The task is to find which of 11 crystals of space group P-3m1 has a formation energy of -1.217 eV/atom, within 0.090 eV/atom. The formation energy is calculated one candidate at a time with PBEsol in Quantum ESPRESSO. The table below lists the mean nearest-neighbour distance for each candidate, as known from earlier calculations.

| candidate | mean nearest-neighbour distance (Å) |
|---|---|
| Nb2SnO6 | 2.0560 |
| Hf2NbN3 | 2.2156 |
| Li6Br3N | 2.3307 |
| Cs2ScAgCl6 | 2.7344 |
| Cs4AgRhC4 | 2.2257 |
| ZrHf2WN4 | 2.2408 |
| ScTiN2 | 2.1508 |
| ZrHf2CN2 | 2.2760 |
| Ba3TiSn2O9 | 2.1835 |
| MgMnTe2 | 2.8904 |
| Cs2SnF6 | 2.2376 |

The choice is guided by earlier results for crystals of space group P-3m1: in those, a larger mean nearest-neighbour distance mostly came with a higher formation energy. I started with ScTiN2, which gives -2.031 eV/atom. Since the value falls short, the next candidate is Li6Br3N, whose mean nearest-neighbour distance of 2.3307 Å is larger. The result is -1.183 eV/atom. This is close enough to the target of -1.217 eV/atom, so the search ends here, after two runs.